## Screening crystals of two elements for a target electronic permittivity

Among 13 crystals of two elements, which reaches an electronic permittivity of 2.300 to within 0.100? Quantum ESPRESSO calculations with PBEsol, one candidate at a time, will tell. Relaxation of the structures had been done earlier, with PBE. For every candidate, the band gap is already available from previous calculations and is listed below.

| candidate | structure | band gap (eV) |
|---|---|---|
| AlN | P6_3/mmc | 3.190 |
| SiC | zinc blende | 1.258 |
| HfO2 | Pca2_1 | 4.372 |
| Al2O3 | R-3c | 5.763 |
| SnO2 | I4_1/amd | 1.208 |
| TlCl | rock salt | 2.427 |
| BeF2 | rutile | 8.551 |
| LiCl | wurtzite | 5.744 |
| BeF2 | fluorite | 6.029 |
| NaF | rock salt | 5.955 |
| LiI | wurtzite | 4.215 |
| Li2S | antifluorite | 3.224 |
| BaC2 | I4/mmm | 1.536 |

Earlier results for crystals of two elements show that those with a larger band gap mostly have a lower electronic permittivity. This guides the choice of candidates.

We start with SiC and obtain 7.085.

The value exceeds the target, so the next candidate has a larger band gap. BeF2 (rutile), at 8.551 eV, gives 2.300.

This crystal matches the target value 2.300, so the search stops after two runs.